## Selecting one of the crystals of space group Pm by formation energy

This section records a search among 13 crystals of space group Pm for one with a formation energy of -0.436 eV/atom, within 0.090 eV/atom. Each candidate was calculated in turn with PBEsol in VASP.

Below, each candidate is listed with its known mean atomic mass.

```json
[
  {"candidate": "Cu4BiSb3S8", "mean atomic mass (u)": 67.81},
  {"candidate": "Al8Sb3As2P3", "mean atomic mass (u)": 51.49},
  {"candidate": "Zn2BeHgTe4", "mean atomic mass (u)": 106.35},
  {"candidate": "Al2GaInSeS5", "mean atomic mass (u)": 47.78},
  {"candidate": "Ge5C3", "mean atomic mass (u)": 49.90},
  {"candidate": "HfSiSn2O8", "mean atomic mass (u)": 47.67},
  {"candidate": "ZrHfTiPb3O9", "mean atomic mass (u)": 72.21},
  {"candidate": "TaNbSb2O10", "mean atomic mass (u)": 48.38},
  {"candidate": "ScAlIn4N6", "mean atomic mass (u)": 51.27},
  {"candidate": "Sn4Te3S", "mean atomic mass (u)": 111.21},
  {"candidate": "CoNi2PtGe4", "mean atomic mass (u)": 82.74},
  {"candidate": "ZnCd2CuGe2O8", "mean atomic mass (u)": 44.79},
  {"candidate": "Gd3YSc4O12", "mean atomic mass (u)": 46.62}
]
```

For crystals of space group Pm, earlier results indicate that a higher mean atomic mass mostly goes with a higher formation energy, and I chose the candidates with this in mind.

A first run for Gd3YSc4O12 gives -3.638 eV/atom. The result lies below the target, so the next candidate was Zn2BeHgTe4, with a higher mean atomic mass of 106.35 u. Its result is -0.279 eV/atom. That is too high, so I turned next to a crystal with a lower mean atomic mass: CoNi2PtGe4, whose mean atomic mass is 82.74 u. It gives -0.406 eV/atom. This is the crystal sought, with a value that matches -0.436 eV/atom within the tolerance.